## Searching crystals that contain antimony for a target longitudinal speed of sound

The goal is to find, among 13 crystals that contain antimony, one with a longitudinal speed of sound of 5.19 km/s ± 0.09 km/s. Each candidate is calculated with PET-OMAD-S in UPET. The table below lists the known mean atomic mass for every candidate.

| candidate | structure | mean atomic mass (u) |
|---|---|---|
| Ga7Sb3As3P | P1 | 79.2 |
| Ca4Li4SbAs2P | Fmm2 | 40.9 |
| Ta5SbAs3 | Cm | 139.0 |
| TaNbSbAs | Imm2 | 117.6 |
| BaAgSb | P6_3/mmc | 122.3 |
| ZnSnSbP | Cc | 84.2 |
| Mg2AgAuSb2 | P-4m2 | 99.5 |
| Al3SbAs2 | Imm2 | 58.8 |
| Ga4SbN3 | P-43m | 55.3 |
| AlBSbN | R3m | 43.4 |
| Al3GaSb2AsP | Pm | 62.5 |
| AlGaSbAs | Pm | 73.3 |
| In3CuSb2Te2 | P-4m2 | 113.3 |

In earlier results for crystals that contain antimony, the longitudinal speed of sound is mostly lower where the mean atomic mass is higher. The search relies on this within these crystals.

For Al3GaSb2AsP, the first candidate, the calculated longitudinal speed of sound is 4.99 km/s. The result is below the target. We move to a lower mean atomic mass and try Ga4SbN3 (55.3 u), which gives 5.62 km/s. The last two results, on a straight line, reach the target at a mean atomic mass of about 60.2 u. We take Al3SbAs2 (58.8 u), the nearest remaining, and get 5.20 km/s. It is the crystal that was looked for, found after three runs.